**Target entropy at 298 K search across crystals that contain silicon**

We go through 15 crystals that contain silicon one at a time, computing the entropy at 298 K with PET-OMAD-S in UPET, until one lands within 0.4 J/(K·mol of atoms) of 17.4 J/(K·mol of atoms).

Earlier calculations supply the mean nearest-neighbour distance of the candidates. They appear in the following table.

| candidate | structure | mean nearest-neighbour distance (Å) |
|---|---|---|
| SiGe2C | P-4m2 | 2.139 |
| SrCaCu4Si4 | Cmmm | 2.531 |
| Ca2Si | Pnma | 2.998 |
| Si5C | P3m1 | 2.122 |
| TaPdSi | Pnma | 2.484 |
| Si5Ge | P3m1 | 2.357 |
| YAl2Si2 | P-3m1 | 2.578 |
| LiGaSi | half-Heusler | 2.532 |
| TiRu4Si3 | Im-3m | 2.541 |
| SiSn | zinc blende | 2.595 |
| CaCu2Si2 | I4/mmm | 2.509 |
| CaSi2 | R-3m | 2.623 |
| BaSi2 | P4_332 | 2.739 |
| ScSi | Cmcm | 2.582 |
| YPd2Si2 | I4/mmm | 2.525 |

Within crystals that contain silicon, earlier results show that a larger mean nearest-neighbour distance mostly means a higher entropy at 298 K. The search relies on this rule for these crystals only.

We begin the search at TaPdSi, which yields 30.3 J/(K·mol of atoms). We need a lower value and turn to SiGe2C, with a smaller mean nearest-neighbour distance of 2.139 Å. It returns 21.1 J/(K·mol of atoms). Too high. We pick Si5C with a smaller mean nearest-neighbour distance of 2.122 Å and obtain 17.6 J/(K·mol of atoms). This crystal fits 17.4 J/(K·mol of atoms), so the search closes after three runs.